This part of the data set records a search for the pressure that brings the mean nearest-neighbour distance of TaNbS5 (I4mm) to 2.3105 Å, to within 0.0020 Å, using calculations with PBEsol in VASP 6.6.1. The settings available for runs are 0, 1, 2 and 3 GPa, and each run uses exactly one of them.

The first run, at 3 GPa, gives 2.2778 Å.

The result up to here was too low. Given that pressure usually brings the atoms closer together, the appropriate next setting was 1 GPa, and it gave 2.2988 Å.

From a straight line through the previous two points, the target should lie at about -0.1 GPa. The run at 0 GPa, the closest setting available, returns 2.3103 Å.

That result lies close enough to the target of 2.3105 Å, and no further runs were needed.